The question here is which of 11 crystals that contain silicon has a density of 13.087 g/cm³, within 0.300 g/cm³. We calculate the density for one candidate at a time with revPBE in VASP. The table below gives the mean atomic mass of each candidate, which is known beforehand.

| candidate | structure | mean atomic mass (u) |
|---|---|---|
| SiC | wurtzite | 20.05 |
| Si2Ge3Sn | I-4m2 | 65.46 |
| Si5C3 | P-43m | 22.06 |
| W2SiC | R-3m | 101.94 |
| Ta2SiC | R-3m | 100.50 |
| SiGeSn2O8 | P-1 | 38.84 |
| Si2Ge | P3m1 | 42.93 |
| Nb2SiC | R-3m | 56.48 |
| Hf2Si2PBr | P4mm | 87.34 |
| V2SiC | R-3m | 35.49 |
| Zr2SiC | R-3m | 55.64 |

To choose among the candidates, we lean on earlier results for crystals that contain silicon. In those, a higher mean atomic mass mostly came with a higher density. The first candidate, Nb2SiC, gives 6.443 g/cm³. The result is below the target, so we move to a higher mean atomic mass and try W2SiC, at 101.94 u. It gives 13.006 g/cm³. This one is close enough to 13.087 g/cm³: W2SiC gives 13.006 g/cm³. That makes two runs altogether.